**Target effective electron mass: a search over crystals of space group P6_3mc that contain oxygen**

Calculations with PBE in Quantum ESPRESSO are run on 10 crystals of space group P6_3mc that contain oxygen, one after the other, until one has an effective electron mass of 0.324 mₑ within 0.010 mₑ.

The following table gives the band gap of every candidate. The values come from earlier calculations.

| candidate | band gap (eV) |
|---|---|
| CaHClO | 5.282 |
| Sr3GaPO7 | 3.056 |
| Ba3AlPO7 | 3.384 |
| MgZn2O3 | 1.360 |
| CdHClO | 2.446 |
| AlNO4 | 4.298 |
| Ba3GaPO7 | 3.320 |
| Ba3BPO7 | 3.443 |
| AlPO4 | 5.342 |
| GaPb3PO7 | 2.583 |

Earlier data on crystals of space group P6_3mc that contain oxygen show a trend. A larger band gap mostly comes with a larger effective electron mass.

A first calculation on CaHClO gives 0.421 mₑ.

To bring the value down, a crystal with a smaller band gap is chosen. This is AlNO4 (4.298 eV), which gives 0.709 mₑ.

This goes against the rule of thumb: AlNO4 moved the value away from the target. So the band gap alone does not decide it. We continue. To bring the value down, a crystal with a smaller band gap is chosen. This is MgZn2O3 (1.360 eV), which gives 0.220 mₑ.

Linear estimate: a band gap of about 1.985 eV. Nearest candidate left: CdHClO, with 2.446 eV. Result: 0.324 mₑ.

This crystal matches the target. No further candidates are needed.